**Adjustment of the volume per atom of SiPbO3 (cubic perovskite) by variation of the biaxial strain in the (111) plane**

For SiPbO3 (cubic perovskite), the biaxial strain in the (111) plane is to be found at which the volume per atom comes to 10.66 Å³, with a tolerance of 0.03 Å³. The runs are done with PBE in VASP 6.6.1. No settings other than -1.6, -0.8, 0, +0.8 and +1.6 % are accessible for the runs.

A first run at 0 % gives 10.52 Å³. It is known that stretching a crystal usually gives it more volume. With the current value too low, the search was therefore moved to +1.6 %, which gave 10.81 Å³.

Linear estimation from the last two runs points to about +0.77 %, so +0.8 % is used as the nearest setting. This yields 10.67 Å³. With this, the target of 10.66 Å³ is met within the tolerance, and the search is ended.